The question here is at which pressure the mean nearest-neighbour distance of LaNi5 (P6/mmm) reaches 2.4503 Å, within 0.0030 Å. Calculations with PBEsol in VASP 6.6.1 are used to answer it. Calculations are available only at the following settings: 0, 4, 8 and 16 GPa.

We begin at 0 GPa and obtain 2.4885 Å. The value so far is too high. Since pressure usually brings the atoms closer together, the next setting to try is 4 GPa, which gives 2.4689 Å. Drawing a straight line through the two most recent results, the target lies at roughly 7.8 GPa. At the nearest setting, 8 GPa, the result is 2.4514 Å. With that, the target is met within the tolerance, and the search ends.

For reference, all of the runs discussed so far are collected in the following table in the order in which they were made.

```
pressure (GPa)  mean nearest-neighbour distance (Å)
0                                            2.4885
4                                            2.4689
8                                            2.4514
```